## Si5Ge3Sn3C5 (R3m): setting the mean nearest-neighbour distance by biaxial strain in the (0001) plane

The question is which biaxial strain in the (0001) plane brings the mean nearest-neighbour distance of Si5Ge3Sn3C5 (R3m) to 2.123 Å, within 0.002 Å. Calculations with PET-OMat-S in UPET answer it. Runs are possible only at 0, +1.5, +3 and +4.5 %.

At +3 %, the first result is 2.114 Å. So far the result is too low. Since stretching a crystal usually moves its atoms apart, the next setting is +4.5 %. It gave 2.124 Å. This meets the target of 2.123 Å within the tolerance. The search stops after two runs.